**Progress on a search of crystals that contain magnesium by longitudinal speed of sound**

We are looking for a crystal among 13 crystals that contain magnesium whose longitudinal speed of sound is 5.3 km/s, to within 0.1 km/s. Each candidate is calculated with PBE in the unnamed code, one after the other. For each candidate, the mean nearest-neighbour distance is known from previous calculations, as listed below.

| candidate | mean nearest-neighbour distance (Å) |
|---|---|
| Mg2SiSnN4 (I-4) | 1.898 |
| SrMgO2 (Pnma) | 2.144 |
| MgGa2O4 (Imma) | 1.934 |
| Mg3Zn3N4 (P2/m) | 1.979 |
| MgZnSe2 (P3m1) | 2.511 |
| Mg2ZrSiO6 (R3) | 1.895 |
| Mg7Zn (P-6m2) | 3.099 |
| MgZn3Sn2O8 (R-3m) | 2.032 |
| MgS (rock salt) | 2.615 |
| MgHfTlAg (F-43m) | 3.010 |
| MgGe2O5 (Cmcm) | 1.886 |
| BaSr2MgGe2O8 (P-3m1) | 1.951 |
| Mg2SnO4 (Pbam) | 2.052 |

Among crystals that contain magnesium, a larger mean nearest-neighbour distance has mostly gone together with a lower longitudinal speed of sound in earlier results. That trend helps decide which candidate to try next.

The first candidate is Mg2SiSnN4, and its longitudinal speed of sound comes out as 7.7 km/s. Too high. We therefore moved to a larger mean nearest-neighbour distance and took MgS, with 2.615 Å. It yields 7.4 km/s. The target lies lower, so we went to a crystal with a larger mean nearest-neighbour distance: Mg7Zn, at 3.099 Å, which gives 5.2 km/s. The result lies close enough to 5.3 km/s, which makes this crystal the one we wanted. The search ended after three runs.